# A crystal with a chosen elastic constant C11 among crystals that contain scandium

The question was which of 16 crystals that contain scandium comes to an elastic constant C11 of 154 GPa, within 10 GPa. I calculated the elastic constant C11 one candidate at a time with PBEsol in the unnamed code. The table below lists the formation energy of each candidate, taken from earlier calculations.

```
candidate    structure  formation energy (eV/atom)
ScZrTaO6        P4_2nm                     -3.3098
ScAl3       Cu3Au type                     -0.4784
Sc6Al2O          Fm-3m                     -0.9508
Y2Sc2Si3         P-6m2                     -0.4079
LiScGe          P6_3mc                     -0.6797
Sc4GaN5           I4/m                     -1.6427
ScNbS4             I-4                     -1.0534
LaSc2BiO6           R3                     -3.0011
La3ScN           Pm-3m                     -0.5263
Sc2AsSe           R-3m                     -1.6043
Mg2Sc6C          Fm-3m                     -0.2023
LiScCo4Se8       F-43m                     -0.5635
YScN2           P4/mmm                     -1.8678
Sc2CuAgS4          I-4                     -1.1483
ScInO3            R-3c                     -2.4864
ScAl2InN4        P-42m                     -1.0809
```

Since earlier results for crystals that contain scandium show that a higher formation energy mostly comes with a lower elastic constant C11, I let this guide the choice.

My first choice was ScAl2InN4, and its elastic constant C11 turned out to be 214 GPa. That is too high, so next I took a crystal with a higher formation energy: LiScCo4Se8, whose formation energy is -0.5635 eV/atom. It gave 106 GPa. On a straight line through the previous two points the target falls at a formation energy of about -0.7935 eV/atom. Taking the nearest candidate left, LiScGe (-0.6797 eV/atom), gave 159 GPa. That matches 154 GPa, so this crystal is the one the search was after.